Which shear strain between [001] and [110] brings the band gap of Si3N4 (I-43d) to 4.042 eV, within 0.010 eV, was established by successive PBE calculations with VASP 6.6.1. Only the settings 0, +1.12, +2.25 and +3.38 % can be examined, as the runs are restricted to these values.

The first calculation, at +3.38 %, gives 3.830 eV. With the first run placed at one end of the range of settings and its result too low, the remaining candidates all lay on one side, and the following run, at +1.12 %, gave 3.975 eV. From the last two runs, a linear estimate puts the target at roughly +0.1 %. The closest setting that can be used is 0 %, where the value is 4.042 eV. This is close enough to the target of 4.042 eV, and the search ended after three runs.